The task is to find the share of Ca replaced by La that gives Ca (fcc) a density of 2.54 g/cm³ within 0.20 g/cm³. Each run is a PBE calculation in VASP 6.6.1. Calculations can only be done at 0, 25, 50, 75 and 100 %.

I started at 0 %, which gives 1.58 g/cm³. The first result, taken at the outermost setting, was under the target. The search can only move one way from there, so 25 % followed, giving 2.60 g/cm³. That result is within the tolerance of the target, which ends the search.